The ionisation energy of WS2 (P6_3/mmc) was calculated with GPAW at the HSE06@PBE level for several values of the number of layers, until a value of 5.31 eV was reached within 0.02 eV. The crystal structures had been relaxed beforehand with r2SCAN+D3(BJ). The search is limited to the values 1, 2, 3 and 4 layers, at which calculations can be performed.

At 3 layers, a value of 5.38 eV was obtained. A second run at 1 layer was made to determine the direction, since the first value was too high. It yielded 5.89 eV. Since the previous change moved the result away from the target, the next run was made on the opposite side, at 4 layers, yielding 5.32 eV. This result agrees with the target within the tolerance, so that no further runs were required.